The question was at which pressure the mean nearest-neighbour distance of CdTe (wurtzite) reaches 2.8285 Å, within 0.0020 Å. It was answered by calculations with PBE in VASP. Runs can only be carried out at the following settings: 0, 0.5, 1 and 1.5 GPa.

The search was started at 0 GPa, where 2.8656 Å was obtained. The run so far gave a value that is too high, and pressure usually brings the atoms closer together. This points towards 1 GPa, which was run next and gave 2.8403 Å. From a straight line through the last two runs, the target is expected at about 1.47 GPa. The closest available setting is 1.5 GPa, and it gave 2.8289 Å. At 1.5 GPa, the value of 2.8289 Å meets the target. The search took three runs.